For a set of 10 crystals of three elements, a candidate with a density of 6.75 g/cm³, within 0.07 g/cm³, was sought. The calculations were performed with the unnamed code and PBE+D3(BJ), one candidate at a time.

The table below summarizes the mean atomic mass of the candidates, which was known prior to the search.

| candidate | structure | mean atomic mass (u) |
|---|---|---|
| NbSe2Br2 | C2/m | 82 |
| Bi3Te2O | P-3m1 | 150 |
| LaVSe4 | P-6m2 | 84 |
| ZnSnF6 | Pm | 37 |
| TaSnSe4 | P2/m | 103 |
| Zn3Cu5O8 | P4mm | 40 |
| Sn3PbO4 | I4mm | 78 |
| ZrTiTe4 | P2/m | 108 |
| CuBiH4 | Cmmm | 46 |
| AlAuF4 | Cmmm | 50 |

For crystals of three elements, earlier results indicate that the density is mostly higher when the mean atomic mass is higher. This relation was applied in selecting the candidates. Initially, ZnSnF6 was calculated, and its density was found to be 4.65 g/cm³. The result lay below the target. Accordingly, a candidate with a higher mean atomic mass was selected, namely ZrTiTe4 (108 u), which gave 6.71 g/cm³. Since this result lies within the tolerance, the search was concluded with this crystal.